Among 10 crystals of three elements, we look for one with an effective hole mass of 1.59 mₑ, within 0.07 mₑ. The effective hole mass is calculated with r2SCAN+rVV10 in VASP for one candidate after another. We did not relax the structures with the same method: that step had already been done with PBEsol. For each candidate, the table lists the band gap from earlier calculations.

| candidate | structure | band gap (eV) |
|---|---|---|
| GaAlP2 | I-42d | 1.85 |
| LuNbO4 | I4_1/amd | 4.52 |
| Hf3SnO8 | Immm | 3.33 |
| AgInTe2 | I-42d | 0.52 |
| AlGa4As5 | I-4 | 1.18 |
| ZrSO | P2_13 | 2.83 |
| Li4HCl3 | Pm-3m | 5.48 |
| B2PN | Cm | 1.30 |
| GaAlSb2 | I-42d | 1.09 |
| Y3TaO7 | C222_1 | 4.00 |

Among crystals of three elements, a larger band gap has mostly gone together with a larger effective hole mass in earlier results, and this guides our choice.

Starting with AlGa4As5, we obtain 0.14 mₑ. Since we are below the target, we choose a crystal with a larger band gap. LuNbO4, at 4.52 eV, gives 1.39 mₑ. The last two results, joined by a straight line, reach the target at a band gap of roughly 5.05 eV. Li4HCl3, with 5.48 eV, is the nearest candidate left, and its result is 1.61 mₑ. That is close enough to the target of 1.59 mₑ, so this crystal is our answer.